For ZrO2 (P4_2/nmc), we look for the pressure that brings the maximum zone-centre phonon frequency without LO shift to 626 cm⁻¹, within 1 cm⁻¹. Each run uses PBE in Quantum ESPRESSO. The settings we can actually compute are 0, 2, 4 and 6 GPa, and that is the full list.

Running first at 4 GPa, we get 636 cm⁻¹. We're above the target, but with a single run we can't tell which direction helps. So we run at 2 GPa and get 626 cm⁻¹. That falls inside the tolerance around the target, and we are done after two runs.